So here's the problem: for Al2SbAs (P-4m2), what pressure gives a minimum optical phonon frequency of 70.86 cm⁻¹, to within 0.60 cm⁻¹? We'll work it out with PBEsol calculations in VASP. Runs exist for 0, 1, 2, 3 and 4 GPa. Those are the only settings we can pick from.

So first we try 0 GPa. That gives 73.25 cm⁻¹. So the opening run was at the edge of the range, and it gave too high a value. There is no room to go further out, which means every remaining candidate is on one side. We take 2 GPa next and get 67.50 cm⁻¹. A linear estimate from the last two points puts the target near 0.8 GPa. So we go to 1 GPa, the closest available setting, and get 70.44 cm⁻¹. This is close enough to the target of 70.86 cm⁻¹, and we can stop.